**The biaxial strain in the (001) plane at which Co5Si3Ge2 (P4/mmm) reaches a given density of states near the Fermi level**

Using PBEsol in the unnamed code, we look for the biaxial strain in the (001) plane that gives Co5Si3Ge2 (P4/mmm) a density of states near the Fermi level of 0.669 states/eV per atom, within 0.008 states/eV per atom. Only a discrete set of settings can be examined here, namely 0, +0.75, +1.5 and +2.25 %.

A first calculation at 0 % yields 0.626 states/eV per atom. Because the opening run used a setting at the end of the range and fell short, every remaining candidate lies on a single side of it. We take +1.5 % next and obtain 0.738 states/eV per atom. A straight line through the last two runs reaches the target at about +0.58 %. The nearest setting available is +0.75 %, which gives 0.671 states/eV per atom. That is within the tolerance, and the search stops here.